Among 12 crystals that contain zinc, one is sought whose shear modulus is 23.88 GPa, within 0.80 GPa. Each candidate is calculated in turn, using Stillinger-Weber in LAMMPS 22 Jul 2025. Below, the mean nearest-neighbour distance of each candidate is given. All values stem from earlier calculations.

```json
[
  {"candidate": "Zn2Cd4TeS5", "structure": "P3m1", "mean nearest-neighbour distance (Å)": 2.46},
  {"candidate": "Zn2CdSe2S", "structure": "P1", "mean nearest-neighbour distance (Å)": 2.43},
  {"candidate": "Zn2CdHgTe4", "structure": "Cm", "mean nearest-neighbour distance (Å)": 2.68},
  {"candidate": "Zn3TeS2", "structure": "Cmc2_1", "mean nearest-neighbour distance (Å)": 2.41},
  {"candidate": "Zn5HgSe6", "structure": "P3m1", "mean nearest-neighbour distance (Å)": 2.46},
  {"candidate": "ZnCd4Hg3Te8", "structure": "C2", "mean nearest-neighbour distance (Å)": 2.75},
  {"candidate": "Zn2HgTe3", "structure": "P1", "mean nearest-neighbour distance (Å)": 2.74},
  {"candidate": "Zn4Cd8Te4SeS7", "structure": "P1", "mean nearest-neighbour distance (Å)": 2.50},
  {"candidate": "Zn2CdHgTe2Se2", "structure": "Pm", "mean nearest-neighbour distance (Å)": 2.55},
  {"candidate": "ZnHg2S3", "structure": "P3m1", "mean nearest-neighbour distance (Å)": 2.43},
  {"candidate": "ZnHg2Te3", "structure": "I2_12_12_1", "mean nearest-neighbour distance (Å)": 2.80},
  {"candidate": "ZnCd3HgTe5", "structure": "Cm", "mean nearest-neighbour distance (Å)": 2.74}
]
```

Earlier results for crystals that contain zinc show that those with a larger mean nearest-neighbour distance mostly have a lower shear modulus. This guides the choice.

The first candidate is ZnCd3HgTe5. Its shear modulus comes out as 18.80 GPa. Since this is too low, Zn2CdHgTe4 is chosen next. Its mean nearest-neighbour distance, 2.68 Å, is smaller. It gives 18.70 GPa. Against the rule of thumb, Zn2CdHgTe4 moved the result away from the target. So the mean nearest-neighbour distance is only a rough guide. The search goes on. With the result too low, we chose Zn2CdHgTe2Se2, whose mean nearest-neighbour distance of 2.55 Å was smaller. Its calculation gave 23.42 GPa. That matches the target. No further crystal needs to be checked.